We search 12 films that contain antimony for an ionisation energy of 4.703 eV, within 0.030 eV. The calculations use PBEsol in VASP 6.6.1. One candidate is done at a time. Each candidate has a known mean nearest-neighbour distance from earlier work. The values are these:

| candidate | crystal structure | film | mean nearest-neighbour distance (Å) |
|---|---|---|---|
| GaAlSb2(11-20) | R3m | 4.3 Å | 2.613 |
| Sn2Sb2Te4Se(010) | Cm | 6.1 Å | 2.797 |
| GaInSb2(11-20) | P3m1 | 4.5 Å | 2.649 |
| Al2Ga3SbAs3N3(10-10) | P31m | 10.3 Å | 2.089 |
| ZnSnSbP(110) | – | 9 Å, P at the surface | 2.499 |
| In5Sb3As2(11-20) | R3m | 9.0 Å | 2.719 |
| Al3Ga3Sb2As3P(010) | Cm | 12.3 Å | 2.445 |
| Ga2In3Sb2As3(11-20) | R3m | 6.5 Å | 2.584 |
| GeSnSb2Te5(010) | Cm | 12.2 Å | 2.829 |
| AlGa4Sb2As3(11-20) | R3m | 4.1 Å | 2.467 |
| B3SbAs2(11-20) | P3m1 | 3.5 Å | 2.012 |
| Li2TaSbO6(11-20) | R-3 | 5.2 Å | 1.910 |

The choice rests on earlier results for films that contain antimony. In these, the ionisation energy mostly falls as the mean nearest-neighbour distance rises.

GaAlSb2(11-20) is calculated first. It gives 4.990 eV.

Since the result is too high, the next candidate has a larger mean nearest-neighbour distance. This is In5Sb3As2(11-20), with 2.719 Å. Its result: 4.704 eV.

This is the crystal that was sought.